Looking for a target minimum direct gap among crystals of space group C2/c

Which of these 10 crystals of space group C2/c reaches a minimum direct gap of 3.87 eV (within 0.04 eV)? We check one candidate after another with PBE calculations in VASP 6.6.1. We start from the volume per atom of the candidates, which earlier calculations have already provided.

<table>
<tr><th>candidate</th><th>volume per atom (Å³)</th></tr>
<tr><td>PdP2</td><td>17.099</td></tr>
<tr><td>AgSbS2</td><td>24.674</td></tr>
<tr><td>RbFeTe2</td><td>36.273</td></tr>
<tr><td>VAg3O4</td><td>15.303</td></tr>
<tr><td>Si5Sn3</td><td>25.733</td></tr>
<tr><td>ScTaO4</td><td>11.350</td></tr>
<tr><td>AuSbS2</td><td>30.250</td></tr>
<tr><td>CuSbS2</td><td>21.872</td></tr>
<tr><td>AlTlH4</td><td>12.012</td></tr>
<tr><td>SiSn</td><td>27.425</td></tr>
</table>

Earlier results for crystals of space group C2/c show that those with a larger volume per atom mostly have a smaller minimum direct gap. We use that to pick the next candidate.

Starting with CuSbS2, we get 1.13 eV.

Since that falls short, we go for a smaller volume per atom. ScTaO4, with a volume per atom of 11.350 Å³, gives 3.89 eV.

So this crystal matches within the tolerance, and the search stops here.